**Effect of biaxial strain in the (001) plane on the minimum direct gap of KLaSn2O6 (P4/mmm)**

At what biaxial strain in the (001) plane does the minimum direct gap of KLaSn2O6 (P4/mmm) come to 2.85 eV, within 0.02 eV? Calculations with r2SCAN in GPAW 26.7.0 answer this. The runs are restricted to 0, +0.8, +1.6 and +2.4 %.

Initially, at 0 %, the value is 2.99 eV. Since the result at the extreme setting was already too high, the search continues on the one remaining side with +0.8 %, which gives 2.86 eV. The result matches the target of 2.85 eV within the tolerance, so the search ends after two runs.